### Which of the lanthanum-doped crystals has the change in volume per atom I need

Which of these 11 lanthanum-doped crystals has a change in volume per atom of 3.402 %, within 0.300 %? I calculated the change in volume per atom with r2SCAN in VASP, one candidate at a time.

For each candidate, the distance to the site's neighbours from earlier calculations is as follows.

```
candidate,crystal structure,defect,mean distance to neighbours (Å)
BaScGeH,P-6m2,"La-doped, cell of 32 atoms",2.55
YB2C2,P4/mbm,"La-doped, cell of 40 atoms",2.78
BaSrHfTiO6,F-43m,"La-doped, cell of 40 atoms",2.77
Hf3N4,I-43d,"La-doped, cell of 28 atoms",2.48
ZrHfO4,Cmmm,"La-doped, cell of 24 atoms",2.34
YB6,Pm-3m,"La-doped, cell of 28 atoms",3.02
Sr5Mg,R32,"La-doped, cell of 24 atoms",3.99
BaAu5,P6/mmm,"La-doped, cell of 36 atoms",3.53
W,bcc,"La-doped, cell of 32 atoms",2.80
HfO2,Pca2_1,"La-doped, cell of 24 atoms",2.42
Sc2Si2O7,Fd-3m,"La-doped, cell of 44 atoms",2.27
```

Among lanthanum-doped crystals, a larger distance to the site's neighbours has mostly gone with a smaller change in volume per atom in earlier results, so I let that guide which candidate to try. I began with La-doped BaScGeH and got -2.151 %. To bring the value up I chose La-doped Sc2Si2O7, with a smaller distance to the site's neighbours (2.27 Å). It gives 3.282 %. This crystal is the match, and the search is finished after two runs.